Screening crystals that contain magnesium for a target band gap

One by one, 10 crystals that contain magnesium can be calculated with PBEsol in GPAW 26.7.0. The question is which of them has a band gap of 0.53 eV, within 0.05 eV. All geometries had first been relaxed with rev-vdW-DF2, a different method from the one used here.

We already have the mean atomic mass of each crystal, as listed here.

```
candidate          mean atomic mass (u)
MgGeO2 (P4/nmm)                   32.23
MgTiO3 (R-3)                      24.03
MgSn2O3 (P4/nmm)                  51.62
MgGeSn2O4 (Cm)                    49.79
MgPbO2 (P4/nmm)                   65.88
MgSnO2 (P4/nmm)                   43.75
MgSn3O4 (P4mm)                    55.55
MgGe2SnTe5 (P3m1)                102.92
MgTi2GeO6 (R3)                    28.87
MgPbSeS (P-6m2)                   85.63
```

Earlier results for crystals that contain magnesium show that those with a higher mean atomic mass mostly have a smaller band gap. This guides the choice of the next candidate.

1. The first candidate is MgPbO2, with a band gap of 1.75 eV.
2. The result lies above the target. We move to a crystal with a higher mean atomic mass, MgGe2SnTe5 (102.92 u), and get 0.00 eV.
3. A straight-line estimate from the last two runs calls for a mean atomic mass of around 91.70 u. Next comes MgPbSeS, the nearest remaining candidate at 85.63 u, which gives 1.02 eV.

With a target of 0.53 eV, the search comes up empty. Judging by the results and the rule that shaped the search, a suitable crystal would need a mean atomic mass between 85.63 u and 102.92 u. Among the candidates not yet tried, none lies in that band. The nearest result remains that of MgPbSeS, at 1.02 eV.